### Searching crystals that contain phosphorus for a wanted minimum direct gap

There are 11 crystals that contain phosphorus to choose from. We look for one with a minimum direct gap of 1.42 eV, within 0.06 eV. The minimum direct gap is calculated with r2SCAN+D3(BJ) in VASP 6.6.1, one candidate at a time. The crystal structures were relaxed beforehand with PBEsol.

We already have the mean atomic mass of each candidate. The table shows these values.

| candidate | structure | mean atomic mass (u) |
|---|---|---|
| AlP | zinc blende | 29 |
| In2AsP | P-4m2 | 84 |
| GaInP2 | P-4m2 | 62 |
| Al3Sb2P | I-4m2 | 59 |
| K4BeP2 | R-3m | 32 |
| Al2Ga2InP5 | I-4m2 | 46 |
| GaAlP2 | Cm | 40 |
| K4ZnP2 | R-3m | 41 |
| Al2GaSbP2 | Cm | 51 |
| Ba2PbP2 | Cmc2_1 | 109 |
| In2AsP | R3m | 84 |

Among crystals that contain phosphorus, a higher mean atomic mass mostly goes with a smaller minimum direct gap. This is known from earlier results. It guides the choice of candidates.

First comes AlP. The calculated minimum direct gap is 3.96 eV. The last result is too high. We therefore try Ba2PbP2, whose mean atomic mass of 109 u is higher. This gives 0.87 eV. This is too low. So we pick a crystal with a lower mean atomic mass: In2AsP (R3m), with 84 u. It gives 0.56 eV. The result for In2AsP (R3m) moved away from the target. This goes against the rule of thumb. So the mean atomic mass is not all that counts. We continue the search. We are below the target. Next is GaInP2, with a lower mean atomic mass of 62 u. Its result is 1.42 eV. This crystal meets the tolerance. The search ends after four runs.